This search looks for the biaxial strain in the (100) plane at which KSbO3 (Pnma) has a volume per atom of 13.12 Å³, within 0.05 Å³. Each run uses PBEsol in VASP. Runs are available only at -2.4, -1.2, 0, +1.2 and +2.4 %.

Starting at 0 %, the calculation gives 12.64 Å³.

So far the result is too low. Because stretching a crystal usually gives it more volume, the search moved to +2.4 %. That run gave 13.09 Å³. No further runs are needed. The tolerance is met.